The task is to find, among 13 crystals of space group R3m, one with an effective hole mass of 2.7 mₑ, give or take 0.1 mₑ. Candidates are calculated one by one with r2SCAN in VASP 6.6.1.

Here are the candidates alongside their minimum direct gap, as found in earlier calculations.

```
candidate    minimum direct gap (eV)
Si9Ge                          1.748
Ga5B2N7                        2.856
Cd4Te2SeS                      0.501
ZnHgS2                         0.778
Al4GaSb2As3                    0.428
ZrHf2Ti2O10                    2.322
Sc5B2N7                        2.338
ZrHf2TiO8                      2.457
Al3GaInP5                      1.743
Y2Sc2InN5                      1.688
KClO3                          5.587
MgPbTeSe                       1.427
ScGaO3                         2.654
```

Earlier results for crystals of space group R3m show that those with a larger minimum direct gap mostly have a larger effective hole mass as well, which helps to guide the choice.

The first candidate is Al4GaSb2As3, with an effective hole mass of 0.2 mₑ.

That is too low, so the next candidate should have a larger minimum direct gap: Ga5B2N7, with 2.856 eV. It gives 0.5 mₑ.

The last result is too low. Going to a larger minimum direct gap means KClO3, with 5.587 eV, and its result is 2.7 mₑ.

This crystal is the one the search set out to find.